Using the unnamed code with PBE, candidates from 14 crystals of space group Cmmm are calculated one by one until the formation energy matches -1.7415 eV/atom within 0.1000 eV/atom. Known from earlier calculations, the mean nearest-neighbour distance of each candidate is given in the following table.

```
candidate     mean nearest-neighbour distance (Å)
SrCa2Ni3O6                                   2.06
ZrSiO4                                       1.87
Li7Ge2                                       2.60
LaZnNiSi                                     2.56
NbSiO4                                       1.84
InAsO4                                       1.90
SrCa2Cu3O6                                   2.10
Fe4Ni3Pt                                     2.52
ScNbO4                                       2.01
Fe7Co5Pt2                                    2.47
La4BiSb                                      3.30
VBiSe2O2                                     2.21
Ti4Ta2NbVSi8                                 2.57
MnFe2Ni9                                     2.49
```

To pick the next candidate, we use a trend seen in earlier results for crystals of space group Cmmm: a larger mean nearest-neighbour distance mostly comes with a higher formation energy.

1. The search begins with La4BiSb, whose formation energy is -0.8308 eV/atom.
2. With the value above the target, Li7Ge2 is chosen for its smaller mean nearest-neighbour distance of 2.60 Å. It yields -0.3277 eV/atom.
3. For Li7Ge2, the value moved the wrong way. The mean nearest-neighbour distance alone does not decide the outcome, so we keep going. With the value above the target, SrCa2Ni3O6 is chosen for its smaller mean nearest-neighbour distance of 2.06 Å. It yields -1.7878 eV/atom.

The search among the candidates therefore ends with this crystal, whose result lies within the tolerance.